Which of these 10 crystals that contain indium has a minimum direct gap of 0.45 eV, within 0.04 eV? The minimum direct gap is calculated for one candidate at a time with rSCAN in VASP. Relaxation of the structures was done separately, with PBE+D3(BJ). The mean atomic mass of every candidate is already known and listed below.

```
candidate	structure	mean atomic mass (u)
InTe	C2/m	121.21
AlGaIn2Se6	Cm	80.02
In2SeS	P-3m1	85.17
In4Se3S	P3m1	91.03
InSe	P-6m2	96.90
InS	C2/m	73.44
GaInSe2	P6_3mc	85.62
InSe	C2/m	96.90
InSe	R3m	96.90
InB3N4	Imm2	25.41
```

In earlier results for crystals that contain indium, the minimum direct gap was mostly smaller where the mean atomic mass was higher. This helps decide which candidate to try.

We start with InS and get 1.80 eV. Since the result is too high, we turn to InTe, which has a higher mean atomic mass (121.21 u). It gives 0.45 eV. That fits the target of 0.45 eV. The crystal is found after two runs.